We search 14 crystals that contain iron for one with a mean nearest-neighbour distance of 2.0793 Å to within 0.0200 Å. Candidates are calculated one after another using SevenNet-0 in SevenNet.

As a guide, the known values of the mean atomic mass are listed below for each candidate.

| candidate | structure | mean atomic mass (u) |
|---|---|---|
| FeCo2MoP2 | P-62m | 55 |
| FeCoNi2 | Pmm2 | 58 |
| MnFe2CoNi8 | C2/m | 58 |
| FeCu2Sn | Amm2 | 75 |
| Fe3Mo | Fm-3m | 66 |
| AlFe2W | Heusler | 81 |
| Fe4Si3Sn | R3 | 53 |
| Fe2CoPdB2 | Cm | 50 |
| ScFe2 | cubic Laves | 52 |
| ScFeSb2O6 | R3m | 44 |
| Fe4Se3S3 | R32 | 56 |
| Ti4CrFe2Ni | R3m | 52 |
| MnFe2Ge | R-3m | 60 |
| FeNiTe2 | P-3m1 | 92 |

The choice of the next candidate follows a tendency seen in earlier results for crystals that contain iron, where a higher mean atomic mass mostly goes with a larger mean nearest-neighbour distance.

The search begins with MnFe2CoNi8. Its mean nearest-neighbour distance is 2.4824 Å. The result lies above the target. Moving to a lower mean atomic mass, we calculate ScFeSb2O6 (mean atomic mass 44 u) and find 2.0074 Å. The last two results define a straight line that reaches the target at a mean atomic mass of about 46 u. The nearest candidate still available is Fe2CoPdB2, with 50 u, and its result is 2.0869 Å. This value agrees with the target of 2.0793 Å within the tolerance, so this crystal is the one looked for.